For PbF2 (fluorite), we seek the share of Pb replaced by Sn at which the Debye temperature equals 235.8 K within 1.0 K, using PET-MAD-S 1.6 calculations in UPET. For reference, the available settings are 0, 25, 50, 75 and 100 %, and no others.

The search starts at 75 %, with a result of 251.6 K.

With the value too high and only one point so far, we add a run at 25 %, which gives 235.3 K. With this, the target of 235.8 K is reached within the tolerance, and no further runs are needed.